The formation energy of 9 crystals that contain hafnium is to be calculated with PBEsol in SIESTA 5.4.2, one candidate at a time, until one meets −1.703 eV/atom within 0.100 eV/atom.

The mean nearest-neighbour distance of each candidate is known from earlier calculations and is listed in the following table.

| candidate | structure | mean nearest-neighbour distance (Å) |
|---|---|---|
| HfAlCu | half-Heusler | 2.569 |
| ZrHfSi2S2 | Imma | 2.581 |
| SrHfAl2O6 | R32 | 1.957 |
| HfH2 | I4/mmm | 2.032 |
| ZrHf5C3N3 | Cm | 2.271 |
| Ca3Hf3Cd2C2 | P-4m2 | 2.490 |
| Sr2HfSnO6 | I4/m | 2.167 |
| HfTiS4 | I-4 | 2.283 |
| Hf3WO8 | P1 | 2.050 |

Earlier results for crystals that contain hafnium show that those with a larger mean nearest-neighbour distance mostly have a higher formation energy, and this guided the choice of candidates.

The first candidate is ZrHfSi2S2, whose formation energy comes out as −1.396 eV/atom. Since the result lies above the target, we turn to a crystal with a smaller mean nearest-neighbour distance, namely HfAlCu (2.569 Å), which yields −0.245 eV/atom. The result for HfAlCu moved away from the target, against the rule of thumb, so the mean nearest-neighbour distance is not all that counts. The search continues. To bring the result down, we choose a crystal with a smaller mean nearest-neighbour distance, ZrHf5C3N3 at 2.271 Å, which gives −1.666 eV/atom. The search thus ends with this crystal as the one that was sought.